**Matching a prescribed effective hole mass within a set of crystals that contain aluminium**

The question here is which of 14 crystals that contain aluminium has an effective hole mass of 0.86 mₑ, within 0.06 mₑ. The effective hole mass is calculated for one candidate at a time with PBE in GPAW 26.7.0. For each candidate, the band gap is already known from earlier calculations and is given in the following table.

| candidate | structure | band gap (eV) |
|---|---|---|
| Sc4Al3N7 | C2/m | 0.7 |
| Al2GaSbAs2 | Cm | 0.7 |
| Al4As3P | P-43m | 1.4 |
| Sc2AlIn3N6 | Cm | 1.1 |
| Al4SbAs3 | I-42m | 1.1 |
| AlBP2 | P-4m2 | 0.7 |
| Al4Te2SeS | Pm | 1.5 |
| ScAl2BiO6 | R3 | 3.0 |
| Al4SbAs3 | P-43m | 0.8 |
| LaScAl2O6 | P4/mmm | 1.9 |
| Al8Sb3As5 | Cm | 0.7 |
| Al5As2P3 | Imm2 | 1.5 |
| LuY3Al2O9 | P31m | 3.8 |
| Al8AsP7 | Pmm2 | 1.5 |

As earlier results for crystals that contain aluminium show, those with a larger band gap tend to have a larger effective hole mass, which serves as a guide in choosing candidates. A first calculation for Al4As3P yields 0.25 mₑ. Since the value is too low, a crystal with a larger band gap is chosen next. This is LaScAl2O6, with 1.9 eV, and it gives 0.85 mₑ. Here the tolerance is met, and this crystal is the one that was looked for.